### Reaching a chosen lattice parameter a in GaCuSeO (P3m1) by adjusting the pressure

We determine the pressure at which the lattice parameter a of GaCuSeO (P3m1) reaches 3.5753 Å within 0.0070 Å, using PBEsol calculations in VASP. The accessible settings are limited to 0, 2.5, 5, 7.5 and 10 GPa.

The first run, at 0 GPa, gives 3.6147 Å. The value so far is too high. Since pressure usually shortens the lattice parameters, the next run uses 2.5 GPa and gives 3.5743 Å. This lies within the tolerance of the target, so the search ends after two runs.